For Al3Co (Cu3Au type), runs with PBE in VASP 6.6.1 search for the thickness of a film with (111) faces that brings the density of states near the Fermi level to 0.75 states/eV per atom, within 0.01 states/eV per atom. Prior to these calculations, LDA was used to relax the structures. Sampling is restricted to 4.3, 6.5, 8.6 and 10.8 Å, with nothing in between.

A first calculation at 8.6 Å returns 0.54 states/eV per atom.

Since the value is too low and a single run cannot tell the direction, 10.8 Å is tried next, giving 0.46 states/eV per atom.

On the other side, at 4.3 Å, the value is 0.75 states/eV per atom, after the last step went the wrong way.

The target of 0.75 states/eV per atom is met within the tolerance, and the search is complete after three runs.